Which of the crystals of four elements has the wanted maximum zone-centre phonon frequency without LO shift?

The aim is to find, among 13 crystals of four elements, a crystal whose maximum zone-centre phonon frequency without LO shift is 585.2 cm⁻¹ within 10.0 cm⁻¹. We calculate one candidate after another, using MACE-MPA-0 in MACE 0.3.16.

For every candidate we already know the mean atomic mass, given in the following table.

\begin{tabular}{lrr}
\hline
candidate & structure & mean atomic mass (u) \\
\hline
CoPt2RuSi8 & P4mm & 64.6 \\
NbSnPb2O6 & I4/m & 72.2 \\
Ba2SrRuS6 & R-3 & 65.6 \\
Ba2TaBiS6 & Fm-3m & 85.7 \\
La2MoN2O2 & P-6m2 & 62.0 \\
La2VZnO6 & P4/mmm & 49.0 \\
AlWMoC & P3m1 & 79.7 \\
NbIr2RuO8 & Cmmm & 58.9 \\
Sr2ZrTiS6 & P4/mmm & 50.7 \\
La2ScInO6 & P2\_1/c & 53.4 \\
Sc4AlGaAs6 & P3m1 & 60.5 \\
La2YAlO6 & P4/mmm & 49.0 \\
NaNbNCl & P-6m2 & 41.3 \\
\hline
\end{tabular}

Within crystals of four elements, earlier results show the mean atomic masses and maximum zone-centre phonon frequencies without LO shift mostly moving in opposite directions, with a higher mean atomic mass usually meaning a lower maximum zone-centre phonon frequency without LO shift. This is what guides our choice. The first candidate is CoPt2RuSi8, and its maximum zone-centre phonon frequency without LO shift comes out as 349.0 cm⁻¹. The value is too low. NaNbNCl has a lower mean atomic mass, namely 41.3 u, so it comes next, giving 591.8 cm⁻¹. With this result inside the tolerance, the search has found its crystal after two runs.